Our target is a band gap of 2.32 eV for CdS (wurtzite), with a tolerance of 0.03 eV. The quantity to vary is the thickness of a film with (10-10) faces. Calculations are done with HSE06@PBE in GPAW 26.7.0. The crystal structures were relaxed beforehand with PBE. The allowed settings are 3.6, 7.3, 10.9 and 14.6 Å, and no others.

We begin at 7.3 Å. The result is 2.47 eV. We are above the target. To find the direction, we make a second run at 14.6 Å. It yields 2.20 eV. The target is enclosed by the runs at 7.3 Å and 14.6 Å. A run at 10.9 Å, inside this range, gives 2.30 eV. The result agrees with the target 2.32 eV within the tolerance. We stop after three runs.